For YAlIn2O6 (R3), I searched for the strain along [0001] under uniaxial stress that brings the effective hole mass to 2.272 mₑ ± 0.003 mₑ. All runs used AM05 in VASP. I can only run calculations at the following settings: -0.8, 0, +0.8 and +1.6 %.

The first run, at 0 %, gave 1.977 mₑ. With the value too low and only one run done, I chose +1.6 % as a probe. It gave 2.278 mₑ. I chose +0.8 %, which lies between 0 % and +1.6 %, because the target falls between their results. It gave 2.271 mₑ. The result lies within the tolerance of the target, so no further runs are needed.

All of the runs above are summarized in the following table, in chronological order.

| strain (%) | hole mass (mₑ) |
|---|---|
| 0 | 1.977 |
| 1.6 | 2.278 |
| 0.8 | 2.271 |